# Protocol: finding a chosen minimum direct gap within a set of crystals that contain beryllium

Which of 10 crystals that contain beryllium has a minimum direct gap of 5.5 eV, within 0.2 eV? The minimum direct gap is calculated for one candidate at a time with PBE in the unnamed code.

For every candidate, the mean atomic mass is known in advance:

```
candidate     structure  mean atomic mass (u)
CaBe3O4           P-62c                    16
ZnBe3TeSe2S          Cm                    51
Be3CdO4           I-42m                    25
La2BeSb2S         P-6m2                    94
NaBe2BO3F2          R32                    15
Zn3Be2Te3Se2        R3m                    75
Be3PbO4           P-62c                    37
La2BeSb2Se        P-6m2                   102
CsBe2BO3F2          R32                    28
La2BeSb2Te        P-6m2                   110
```

In earlier results for crystals that contain beryllium, those with a higher mean atomic mass mostly had a smaller minimum direct gap. This trend is used to decide which candidate to try next. Candidate 1 is La2BeSb2S, giving 0.5 eV. Because the last result falls short of the target, NaBe2BO3F2 is taken next for its lower mean atomic mass of 15 u. Its result is 5.6 eV. With this the search is complete. This crystal meets the target of 5.5 eV within the tolerance.